Films that contain gallium with a target ionisation energy: a computational search

Among 10 films that contain gallium, we seek one with an ionisation energy of 5.42 eV within 0.05 eV. The ionisation energy is calculated for one candidate at a time with LDA in SIESTA 5.4.2. The crystal structures were relaxed beforehand with PBEsol.

The band gap of each candidate, known from earlier calculations, is listed below.

```json
[
  {"candidate": "AlGaInN3(010)", "crystal structure": "Cm", "film": "4.9 Å", "band gap (eV)": 0.775},
  {"candidate": "Ga4InAs5(100)", "crystal structure": "I-4", "film": "18.2 Å", "band gap (eV)": 0.820},
  {"candidate": "Ga3In2Sb5(11-20)", "crystal structure": "R3m", "film": "4.4 Å", "band gap (eV)": 1.064},
  {"candidate": "GaInO3(0001)", "crystal structure": "R-3", "film": "14.1 Å", "band gap (eV)": 1.768},
  {"candidate": "Ga3AsN2(100)", "crystal structure": "Imm2", "film": "6.9 Å", "band gap (eV)": 1.320},
  {"candidate": "AlGaAsN(11-20)", "crystal structure": "P3m1", "film": "8.8 Å", "band gap (eV)": 0.495},
  {"candidate": "Ga3AlN4(010)", "crystal structure": "Cm", "film": "6.3 Å", "band gap (eV)": 2.147},
  {"candidate": "Ga2InP3(100)", "crystal structure": "I-4m2", "film": "5.9 Å", "band gap (eV)": 0.215},
  {"candidate": "Al3Ga2As3P2(010)", "crystal structure": "Cm", "film": "7.9 Å", "band gap (eV)": 1.116},
  {"candidate": "AlGa4InAs6(010)", "crystal structure": "Cm", "film": "18.2 Å", "band gap (eV)": 0.833}
]
```

As earlier results for films that contain gallium show, candidates whose band gap is larger usually have an ionisation energy that is higher as well. The search is steered by this trend.

The first candidate is AlGa4InAs6(010), with a calculated ionisation energy of 5.10 eV. The result being too low, the search proceeds to Al3Ga2As3P2(010), whose band gap of 1.116 eV is larger. It returns 5.42 eV. This identifies the crystal sought, and no further candidates need to be examined.